Which of 17 crystals of space group P4/mmm reaches a formation energy of −1.77 eV/atom, within 0.10 eV/atom? We compute candidates one by one using PBEsol in Quantum ESPRESSO 7.5.

The table lists the mean nearest-neighbour distance of every candidate, taken from earlier calculations.

| candidate | mean nearest-neighbour distance (Å) |
|---|---|
| CdPtTeSe | 2.77 |
| KZr2BiO6 | 2.21 |
| KNaNb2O6 | 2.15 |
| VNiPt | 2.38 |
| BaZrFe2O6 | 2.02 |
| BaSrIr2O6 | 2.14 |
| MnCoNi6 | 2.45 |
| NbCo2Cu | 2.51 |
| Ca2Cd2SO3 | 2.30 |
| LiTiO2 | 1.97 |
| GaAgRe2 | 2.62 |
| HfTiV2C2N2 | 2.06 |
| TiMo3 | 2.70 |
| Al3CuRu2 | 2.54 |
| AuPt | 2.78 |
| Y2InPdGe4 | 2.94 |
| ScAlN2 | 2.15 |

Among crystals of space group P4/mmm, a larger mean nearest-neighbour distance mostly goes with a higher formation energy, according to earlier results. The search uses this to pick candidates.

1. First candidate: CdPtTeSe. Its formation energy comes out at −0.16 eV/atom.
2. Above target, so a smaller mean nearest-neighbour distance is next: Ca2Cd2SO3 (2.30 Å) gives −1.72 eV/atom.

This crystal fits −1.77 eV/atom, so the search closes after two runs.